# The pressure that brings BaCaHf2O6 (P4/mmm) to the wanted lattice parameter c

At what pressure does BaCaHf2O6 (P4/mmm) reach a lattice parameter c of 4.1091 Å, to within 0.0040 Å? I run PBE calculations in the unnamed plane-wave code to answer that. Keep in mind that the setup allows 0, 3, 6 and 9 GPa and nothing else.

Starting at 0 GPa, I get a value of 4.1569 Å. The value so far is too high. Since pressure usually shortens the lattice parameters, I move to 3 GPa, which gives 4.1316 Å.

A straight line through the last two runs reaches the target at about 5.7 GPa. The nearest setting available is 6 GPa, and it gives 4.1082 Å. This lies within the tolerance, so I stop the search.